Search over share of Mg replaced by Cd for a wanted band gap of MgTe (R3m)

For MgTe (R3m), the share of Mg replaced by Cd was sought at which the band gap equals 1.1 eV, within 0.1 eV. The answer was obtained from r2SCAN+rVV10 calculations in VASP. The calculations were done on structures that had previously been relaxed with HSE06. No runs can be made at settings other than 0, 16.7, 66.7, 83.3 and 100 %.

At 0 %, the first run gave 3.1 eV. Since the first run already used an extreme setting and its value came out too high, the search could only continue in one direction. The next run was made at 66.7 %, which gave 1.6 eV.

A linear estimate from the last two runs puts the target at about 89 %, so the nearest setting available, 83.3 %, was used next. It gave 1.4 eV. The last step went the right way but not far enough, so 100 %, further on, was run next. It gave 1.1 eV. This agrees with the target of 1.1 eV within the tolerance. In total, four runs were made.